We wish to determine the pressure for which Pd4SiGe (P-6m2) has a lattice parameter a of 4.1690 Å, allowing a tolerance of 0.0020 Å. Each trial is a calculation with PBEsol, carried out in VASP. The admissible settings for a run are 0, 3, 6 and 9 GPa. No other values can be treated.

The first run, at 0 GPa, gives 4.2086 Å. As the value found so far is too high and pressure usually shortens the lattice parameters, the search continues with 3 GPa. The result at this setting is 4.1950 Å. Drawing a straight line through the two most recent points, we expect the target at roughly 8.7 GPa. The closest setting we can use is 9 GPa. It gives 4.1680 Å. The result therefore meets the target within the tolerance. In total, three runs were needed.

The runs described above are collected in the following table, in the order in which they were carried out.

| pressure (GPa) | a (Å) |
|---|---|
| 0 | 4.2086 |
| 3 | 4.1950 |
| 9 | 4.1680 |